The task is to find a strain along [0001] under uniaxial stress for HfTiNbN3 (P-3m1). At that strain along [0001] under uniaxial stress, the mean nearest-neighbour distance should be 2.183 Å, within 0.001 Å. Calculations with r2SCAN in VASP 6.6.1 answer this. The settings at which a calculation may be performed are restricted to -3, -1.5, 0, +1.5 and +3 %.

Start at +3 %. The result is 2.185 Å. So far the result was too high. It is known that stretching a crystal usually moves its atoms apart. That pointed to +1.5 % as the next setting. The run gave 2.182 Å. This is within the tolerance. The search ends here.